## Identifying a crystal with a prescribed Fermi velocity among crystals of space group Pmmm

We searched among 15 crystals of space group Pmmm for one with a Fermi velocity of 3.641 ×10⁵ m/s, within 0.200 ×10⁵ m/s, calculating the Fermi velocity with PBE in VASP 6.6.1 for one candidate at a time.

The following table gives, for each candidate, the volume per atom known from earlier calculations.

```
candidate,volume per atom (Å³)
MnCo3,10.72
AlCuAgPt,14.81
Co2NiPt,12.26
Ta2AuPd,16.95
ZrTaC2,12.78
TiCoPtRu,13.65
CoNiRu2,12.33
CoNiCuPt,12.54
LiMnFeNi,12.17
NbCoRuMo,14.44
Fe2CoPd,12.71
HfNbSiGe,17.34
TiAlCoIr,13.57
NbW2Mo,16.45
TiVGe2,15.39
```

For crystals of space group Pmmm, a larger volume per atom has mostly been found alongside a higher Fermi velocity in earlier results, which informed the order in which candidates were examined.

For the first candidate, AlCuAgPt, we obtain a Fermi velocity of 6.993 ×10⁵ m/s. This is above the target, so we turned to a crystal with a smaller volume per atom, namely MnCo3 (10.72 Å³), which gives 1.991 ×10⁵ m/s. A straight line through the last two results puts the target at a volume per atom of about 12.07 Å³. Of the candidates left, LiMnFeNi comes nearest, with 12.17 Å³. It gives 2.933 ×10⁵ m/s. A straight line through the last two results puts the target at a volume per atom of about 13.26 Å³. Of those left, TiAlCoIr comes nearest (13.57 Å³), and it gives 3.577 ×10⁵ m/s. This crystal is therefore the one sought, and the search ended after four runs.